Calculations with PBEsol in VASP 6.6.1 were run one candidate at a time to find which of 13 crystals that contain carbon gives an electronic permittivity of 7.8 within 0.2.

The table below records the minimum direct gap of each candidate, as obtained in earlier calculations.

```
candidate         minimum direct gap (eV)
K2ZnC2O6 (R-3m)                       2.9
LiCNO (R3m)                           4.8
SiGeSnCO8 (Imm2)                      2.0
InSiCN (P3m1)                         1.6
CO2 (C2/c)                            7.1
SiGe5C6 (P31m)                        0.6
CdCN2 (R-3m)                          2.4
Zr2CN4 (P-3m1)                        2.2
CO2 (Fd-3m)                           3.9
Cd2HgC3N6 (C2/m)                      1.5
Si3CO8 (Cmmm)                         2.1
CaMgC4 (Cmmm)                         2.5
KCNO (R3m)                            4.7
```

Among crystals that contain carbon, earlier data showed minimum direct gap and electronic permittivity mostly moving in opposite directions: a larger minimum direct gap usually meant a lower electronic permittivity. Candidates were picked accordingly. The first candidate was LiCNO, with an electronic permittivity of 2.6. Too low. The next candidate, Cd2HgC3N6, had a smaller minimum direct gap (1.5 eV) and gave 5.3. Since the value fell short of the target, SiGe5C6 was chosen for its smaller minimum direct gap of 0.6 eV. The result was 7.9. The requirement was met, and no further crystals were examined.